### Tuning the volume per atom of Zr3Ni3Sb4 (I-43d) by adjusting the pressure

The question here is at which pressure the volume per atom of Zr3Ni3Sb4 (I-43d) reaches 18.5 Å³, within 0.1 Å³. We answer it with r2SCAN calculations in the unnamed code. Only the settings 0, 2.5, 5 and 7.5 GPa were available for the runs.

The first run, at 0 GPa, gives 18.8 Å³. With the value too high, the choice of the next setting follows from the fact that pressure lowers the volume per atom. Accordingly, 2.5 GPa is tried next, and it yields 18.4 Å³. Since this matches the target of 18.5 Å³ within the tolerance, no further runs are needed.